Which biaxial strain in the (0001) plane gives the wanted band gap for ZnSiN2 (P3m1)

Target: a band gap of 1.312 eV for ZnSiN2 (P3m1), within 0.010 eV. The setting to vary is the biaxial strain in the (0001) plane. All runs use LAK in VASP 6.6.1. Settings are fixed in advance. They are -0.75, 0, +0.75 and +1.5 %, and runs are possible at these only.

The search starts at 0 %. The result is 1.381 eV. That is too high. The direction is not yet known. A second run goes at +1.5 %. It gives 1.228 eV. The last two runs suggest, on a straight line, a setting of about +0.68 %. The nearest available one is +0.75 %. At +0.75 %, the value is 1.310 eV. That is close enough to 1.312 eV. No further runs are needed.